The task was to find a crystal with a Young's modulus of 83.63 GPa, within 10.00 GPa, among 10 crystals of space group P3m1. Calculations used PET-OMat-S in UPET, one crystal after another.

The volume per atom of every candidate was already known from earlier calculations. Here they are.

<table>
<tr><th>candidate</th><th>volume per atom (Å³)</th></tr>
<tr><td>Zn2HgTe3</td><td>31.91</td></tr>
<tr><td>Al2RhIr</td><td>14.73</td></tr>
<tr><td>AlIn7Sb5As3</td><td>33.12</td></tr>
<tr><td>Si3Pb2C5</td><td>13.58</td></tr>
<tr><td>NiPdRuSi6</td><td>14.91</td></tr>
<tr><td>ZrHfTiN3</td><td>11.18</td></tr>
<tr><td>SrAlCdSi2</td><td>24.46</td></tr>
<tr><td>HfV2WN4</td><td>9.89</td></tr>
<tr><td>Zn6TeS5</td><td>21.63</td></tr>
<tr><td>AlIn2P3</td><td>24.45</td></tr>
</table>

Among crystals of space group P3m1, a larger volume per atom had mostly gone with a lower Young's modulus in earlier results. We used this to choose. A first calculation on ZrHfTiN3 gave a Young's modulus of 359.55 GPa. That was too high. So a crystal with a larger volume per atom came next: SrAlCdSi2, with 24.46 Å³. It gave 43.60 GPa. A straight line through the last two results put the target at a volume per atom of about 22.78 Å³. Of the crystals left, Zn6TeS5 came nearest, with 21.63 Å³. It gave 75.46 GPa. This crystal met the target of 83.63 GPa. The search ended.